Finding the biaxial strain in the (100) plane that gives HfNbC2 (P4/mmm) a chosen in-plane stress

This section determines the biaxial strain in the (100) plane that brings the in-plane stress of HfNbC2 (P4/mmm) to 9.05 GPa within 0.90 GPa. The calculations use PBE in VASP. The setting must come from the list -1.6, -0.8, +0.8 and +1.6 %, as these are the only values at which a run is possible.

The search opens with a run at +0.8 %. It yields 4.63 GPa.

The value so far is too low. Since more stretching needs more tensile stress, the next run moves to +1.6 %, which gives 8.95 GPa.

Here the result reaches the target of 9.05 GPa within the tolerance, and the search ends.